# Finding the shear strain between [1-100] and [0001] that gives ScAlInN3 (P3m1) the wanted mean nearest-neighbour distance

Question: which shear strain between [1-100] and [0001] brings the mean nearest-neighbour distance of ScAlInN3 (P3m1) to 2.1895 Å, within 0.0020 Å? We use PET-OMat-S calculations in UPET to find out. The available settings are 0, +1.8, +3.6 and +5.4 %. No other values can be used.

The first run is at +5.4 %. It gives 2.1401 Å. The first run used the setting at one end of the range, and its value is too low. Only settings on one side are left. The next run uses +1.8 %. It gives 2.1735 Å. A linear estimate from the last two runs gives about +0.1 %. The nearest setting available is 0 %. There we get 2.1889 Å. This is close enough to 2.1895 Å. We stop after three runs.